The runs below seek the pressure at which CsBiF4 (R-3m) has a mean nearest-neighbour distance of 2.404 Å, within 0.003 Å. All of them were carried out with r2SCAN in GPAW. Because runs are possible only at 0, 1.5, 3 and 6 GPa, any setting outside this list lies beyond what the data set can address.

At 3 GPa, the starting point, the calculation yields 2.399 Å.

The value so far was too low, and since pressure usually brings the atoms closer together, the search moved to 1.5 GPa, which gave 2.413 Å.

No available setting gives a result within the tolerance of the target. The two neighbouring settings 1.5 GPa and 3 GPa bracket 2.404 Å, and the closer of them, 3 GPa, gives 2.399 Å. A straight line between their results would reach the target at about 2.5 GPa.